The task is to find the thickness of a film with (010) faces at which the density of states near the Fermi level of HfTiN (Cmmm) reaches 1.007 states/eV per atom, within 0.010 states/eV per atom. Calculations with PBEsol in VASP answer it. Only 3.7, 7.5, 11.2 and 15 Å can be used. Other settings are not available for runs.

The opening run uses 15 Å. It yields 0.746 states/eV per atom. The first run used the setting at one end of the range. Its value was too low. Only settings on one side remain. The next run uses 7.5 Å. It gives 0.934 states/eV per atom. The change helped but was not enough. A run further on, at 3.7 Å, gives 1.001 states/eV per atom. The result meets the target of 1.007 states/eV per atom within the tolerance. The search stops after three runs.